Question: which of 10 films with (11-20) faces has an ionisation energy of 4.936 eV, within 0.070 eV? Method: PBE in VASP 6.6.1, one candidate per run.

For each candidate, the band gap is known from earlier calculations. The values follow.

```
candidate         crystal structure    film  band gap (eV)
Al4GaAs4P(11-20)                R3m   4.0 Å          1.911
Pb2SeS(11-20)                  P3m1  10.1 Å          1.522
Ga3InP4(11-20)                 P3m1   4.0 Å          1.962
Al4C3(11-20)                   R-3m   5.0 Å          0.273
KTiS2(11-20)                   R-3m   3.7 Å          0.340
ZnGeAsP(11-20)                  R3m   8.0 Å          0.264
AlGaSbAs(11-20)                P3m1   8.4 Å          1.203
Li3P(11-20)                P6_3/mmc   8.5 Å          0.926
AlGaInAs3(11-20)               P3m1   6.3 Å          0.460
MgO(11-20)                 P6_3/mmc   5.3 Å          2.952
```

Earlier results for films with (11-20) faces show that a larger band gap mostly goes with a higher ionisation energy. This guides the choice of candidates.

First candidate: AlGaInAs3(11-20), with an ionisation energy of 5.108 eV. This is too high. A crystal with a smaller band gap is next: ZnGeAsP(11-20), with 0.264 eV. It gives 4.922 eV. That is close enough to 4.936 eV. This crystal is the one looked for.